The search looks among 11 crystals that contain oxygen for one with a shear modulus of 51.3 GPa ± 3.0 GPa. Candidates are calculated one by one with MACE-MPA-0+D3(BJ) in MACE 0.3.16. Earlier calculations give the formation energy of each candidate, listed below.

| candidate | structure | formation energy (eV/atom) |
|---|---|---|
| SnSiO4 | I-4 | -2.2308 |
| NaAgCO3 | P6_3/mmc | -1.3836 |
| LaAl2BiO6 | P-3m1 | -2.7316 |
| MgTiCdSnO6 | R3 | -2.3845 |
| ZnBe6CdO8 | Imm2 | -2.3070 |
| YGaIn2O6 | R3 | -2.3276 |
| Lu2AlGaO6 | P-6m2 | -3.2937 |
| Sc2GaInO6 | Cm | -2.7833 |
| CaCdSn2O6 | R3 | -2.1116 |
| CsRbAs2O4 | Pmc2_1 | -1.6846 |
| Sc4Al2GaInO12 | R3 | -3.1389 |

For crystals that contain oxygen, earlier results indicate that the shear modulus is mostly lower where the formation energy is higher. The choice of candidates follows this trend.

For YGaIn2O6, the first candidate, the shear modulus comes out at 60.6 GPa. That is too high, so a crystal with a higher formation energy comes next: SnSiO4, with a formation energy of -2.2308 eV/atom. It gives 15.4 GPa. The result falls short of the target. Moving to a lower formation energy, we take ZnBe6CdO8 (-2.3070 eV/atom), which gives 53.9 GPa. This value matches the target of 51.3 GPa within the tolerance, so the search ends with this crystal.